Adjusting strain along [001] under uniaxial stress to reach a given volume per atom in BN (zinc blende)

Goal: a volume per atom of 5.954 Å³ for BN (zinc blende), within 0.006 Å³, set by strain along [001] under uniaxial stress. All runs are r2SCAN calculations in the unnamed code. Calculations can be set up at -1, 0, +1 and +2 % and at no other settings.

Starting at 0 % gives 5.879 Å³.

The current value is too low, and stretching a crystal usually gives it more volume. The search therefore moves to +1 %. The result there is 5.918 Å³.

A straight line through the last two runs reaches the target near +1.9 %. The nearest available setting, +2 %, gives 5.958 Å³.

This is close enough to 5.954 Å³. The search is complete.